This section looks for a density of 5.7 g/cm³, to within 0.2 g/cm³, among 9 crystals of space group F-43m. The density of each candidate is computed separately with PBEsol in VASP.

The mean atomic mass of each candidate is already known and is listed below.

```
candidate   mean atomic mass (u)
BaSrZrVO6                  46.31
BaSrZrNbO6                 50.51
ErYGaCd                   109.57
Al2AsN                     35.72
TiNbCo4                    62.75
MgZnAl4Te8                 87.03
CaTaNbO6                   45.55
NaPtRhBi                  132.49
CsLiMoS4                   52.01
```

Among crystals of space group F-43m, a higher mean atomic mass has mostly gone with a higher density in earlier results, and the search uses this as a guide.

The search begins with TiNbCo4. Its density is 8.7 g/cm³. Above the target, the search moves to a lower mean atomic mass and takes Al2AsN (35.72 u). This gives 3.6 g/cm³. A straight line through the last two results puts the target at a mean atomic mass of about 46.85 u. Of the remaining candidates, BaSrZrVO6 comes nearest (46.31 u) and gives 6.0 g/cm³. Joining the last two results by a straight line gives about 44.99 u as the mean atomic mass for the target. CaTaNbO6, with 45.55 u, is nearest among those left and gives 5.6 g/cm³. This result lies within the tolerance, so this crystal is the one looked for.